Target: a lattice parameter c of 6.7051 Å for Zr3Si3N8 (R3), within 0.0010 Å. The setting varied is share of Zr replaced by Hf, and the lattice parameter c is calculated with PET-OMAD-S using UPET. Runs are available only at 0, 33.3, 66.7 and 100 %.

First, at 33.3 %: 6.6944 Å.

Since the value is too low and the direction is not yet known, a second run was made at 0 %. It gives 6.7052 Å.

Since this is within tolerance, the search ends after two runs.